Looking through crystals of four elements for a set value of effective electron mass

This search goes through 8 crystals of four elements one at a time, calculating the effective electron mass with PBEsol in VASP, until one reaches 0.518 mₑ within 0.030 mₑ.

For each candidate, the minimum direct gap from previous calculations is listed below.

| candidate | minimum direct gap (eV) |
|---|---|
| LuAlGa2Se6 (R3) | 0.6 |
| KGaSnO4 (P6_3) | 2.4 |
| NbZn2BiN4 (Pm) | 1.1 |
| Hf2SiGeO8 (C2) | 4.7 |
| KLaHf2S6 (P4/mmm) | 0.7 |
| Ti2NiPtGe2 (P-4m2) | 0.6 |
| AlGaCu2Se4 (I-4) | 0.5 |
| GaIn2BAs4 (I-4) | 0.4 |

As a guide: in earlier results for crystals of four elements, a larger minimum direct gap usually came with a larger effective electron mass.

We begin with AlGaCu2Se4. Its effective electron mass is calculated as 0.073 mₑ. Too low. Moving to a larger minimum direct gap, we try KGaSnO4 (2.4 eV), which gives 0.366 mₑ. The value falls short, so we pick Hf2SiGeO8, with a larger minimum direct gap of 4.7 eV. Result: 0.704 mₑ. No match found over three runs. The search rule, taken with the results to date, points to a minimum direct gap between 2.4 eV and 4.7 eV for the crystal we are after. None of the candidates not yet tried lies in that interval. The closest was KGaSnO4, at 0.366 mₑ.